**Share of Co replaced by Ir and the mean nearest-neighbour distance of Co2W (cubic Laves)**

We seek the share of Co replaced by Ir for which the calculated mean nearest-neighbour distance of Co2W (cubic Laves) equals 2.540 Å within 0.010 Å. All runs use PBEsol in VASP 6.6.1. Calculations are available only at the following settings: 0, 25, 50, 75 and 100 %.

The first run, at 0 %, gives 2.441 Å. An extreme setting was used first, and the value it produced is below the target. Because no setting lies further out, the search proceeds inward to 25 %, which gives 2.480 Å.

From a linear estimate based on the last two runs, the target should be reached at roughly 63 %. The nearest available setting is 75 %, so the next run is made there. It gives 2.540 Å. This meets the target of 2.540 Å within the tolerance. The search is complete.